Goal: an effective electron mass of 0.51 mₑ, within 0.02 mₑ. Candidates: 13 crystals of space group Pm. Method: r2SCAN+rVV10 in VASP, one candidate per run.

We already have the minimum direct gap of each candidate from earlier calculations. They are listed below.

| candidate | minimum direct gap (eV) |
|---|---|
| ZnGeSn2O4 | 2.086 |
| Ge4Se3S | 1.129 |
| Ga2In2AsP3 | 0.669 |
| W4Te7Se | 0.941 |
| GeBiSbTe4 | 0.369 |
| Ge8Te3Se4S | 0.829 |
| Pb8Te3Se4S | 0.561 |
| CdSn5S6 | 0.896 |
| Mg2ZnSn3O6 | 1.619 |
| Ge2BiSb3Te8 | 0.345 |
| Ge4TeSeS2 | 0.996 |
| Pb4TeSe2S | 0.556 |
| GeSn3Se4 | 1.176 |

For crystals of space group Pm, those with a larger minimum direct gap mostly have a larger effective electron mass. This guides the choice.

The first candidate is CdSn5S6. Its effective electron mass comes out as 0.37 mₑ. The result is below the target. We pick a crystal with a larger minimum direct gap. This is GeSn3Se4, at 1.176 eV. It gives 0.28 mₑ. GeSn3Se4 went the wrong way, against the rule of thumb. The minimum direct gap alone does not decide the result. We continue. As the result was below the target, the next candidate needed a larger minimum direct gap. ZnGeSn2O4, with 2.086 eV, gave 0.55 mₑ. The result is above the target. We pick a crystal with a smaller minimum direct gap. This is Mg2ZnSn3O6, at 1.619 eV. It gives 0.50 mₑ. The result meets 0.51 mₑ. This is the crystal we sought, found after four runs.